At what biaxial strain in the (0001) plane is the density of ZrN (NiAs type) equal to 7.52 g/cm³, within 0.03 g/cm³? We answer with PET-OMat-S runs in UPET 0.3.1. The available settings are limited to -4.5, -3, -1.5 and 0 %.

Run 1, at 0 %, gives 7.19 g/cm³. The value is too low. We know that stretching a crystal usually lowers its density, so -1.5 % is the setting to try, and it yields 7.36 g/cm³. A straight line through the last two runs reaches the target at about -2.9 %. The nearest available setting is -3 %, which gives 7.52 g/cm³. The result meets the target 7.52 g/cm³ within the tolerance, so no further run is needed.